Here the goal is a minimum optical phonon frequency of 48.92 cm⁻¹, to within 4.00 cm⁻¹, and the candidates are 11 crystals of space group Imm2. Using PET-OMat-S in UPET, we calculate them one at a time.

We can start from earlier results, which give the following values of bulk modulus for the candidates.

```
candidate   bulk modulus (GPa)
TaNbWC3                 310.15
Ga7As2P3N2               83.64
Si5GeC4                 163.47
GaIn2Sb2P                44.67
Al2CuAg                  98.07
MgCd2Te2S                39.73
Nb2GeS                  161.90
Al2GaAs3                 64.20
Si5Sn                    75.49
TaNbMoC3                301.32
Sc3CoB2C2               154.42
```

Among crystals of space group Imm2, a higher bulk modulus has mostly gone together with a higher minimum optical phonon frequency in earlier results. That helps decide which candidate to try.

First up is Si5GeC4, and its minimum optical phonon frequency is 127.24 cm⁻¹.

The value lies above the target. A crystal with a lower bulk modulus should help, so MgCd2Te2S (39.73 GPa) is next, giving 34.52 cm⁻¹.

On a straight line through the last two results, the target falls at a bulk modulus of about 58.95 GPa. So we try Al2GaAs3, the closest one left at 64.20 GPa, and get 83.43 cm⁻¹.

The linear estimate from the last two results is a bulk modulus of about 46.93 GPa. That makes GaIn2Sb2P, with 44.67 GPa, the nearest remaining match, and it gives 42.40 cm⁻¹.

The trail ends here without a match. The pattern in the data points to a bulk modulus somewhere between 44.67 GPa and 64.20 GPa, but no candidate that is still untested lies in that range. Of the crystals we did try, GaIn2Sb2P came nearest, with 42.40 cm⁻¹.